## A search among films that contain antimony for a wanted value of ionisation energy

Which of the 11 films that contain antimony has an ionisation energy within 0.030 eV of 2.702 eV? I calculated the candidates in turn with revTPSS, using VASP. The geometries used here come from an earlier relaxation with PBEsol. Earlier calculations provide the band gap for every candidate, as shown in the following table.

| candidate | crystal structure | film | band gap (eV) |
|---|---|---|---|
| GaInSb2(11-20) | – | 9 Å, Sb at the surface | 0.953 |
| Ga2In2Sb3As(11-20) | – | 9 Å, As at the surface | 1.064 |
| Al3SbAs2(010) | Imm2 | 18.6 Å | 0.515 |
| Zn3SbP5(001) | – | 14 Å, Sb at the surface | 1.306 |
| AlGaInSb3(11-20) | P3m1 | 8.9 Å | 0.707 |
| AlGa2SbAs2(100) | Imm2 | 8.3 Å | 0.730 |
| CaSb2O6(11-20) | P-31m | 5.3 Å | 2.096 |
| Ga3In2SbAs4(010) | Cm | 8.4 Å | 0.976 |
| Si15Sb2N18(0001) | – | 7 Å, Sb at the surface | 1.611 |
| Na3Sb(10-11) | P6_3/mmc | 8.3 Å | 0.483 |
| In3Sb2P(010) | Imm2 | 13.4 Å | 0.489 |

The choice of the next candidate is guided by earlier results for films that contain antimony, in which a larger band gap mostly coincided with a higher ionisation energy.

The calculation for GaInSb2(11-20), the first candidate, gives 4.775 eV.

That is too high, so the next candidate should have a smaller band gap: Na3Sb(10-11), at 0.483 eV. It gave 2.714 eV.

This crystal is accordingly the one that was being looked for, and no further candidates need to be examined.